Search over biaxial strain in the (0001) plane for a prescribed density in MoN (NiAs type)

The aim is to find the biaxial strain in the (0001) plane at which the density of MoN (NiAs type) equals 8.878 g/cm³ to within 0.030 g/cm³. Calculations were performed with PBE in VASP 6.6.1. The computed settings are restricted to 0, +1.5, +3 and +4.5 %.

Starting at 0 %, the calculation gives 9.062 g/cm³. Because stretching a crystal usually lowers its density and the present value is too high, setting +3 % was taken next. It gave 8.689 g/cm³. A straight line through the last two runs reaches the target at about +1.5 %. The nearest available setting is +1.5 %, which gives 8.870 g/cm³. This is within the tolerance, and the search ends after three runs.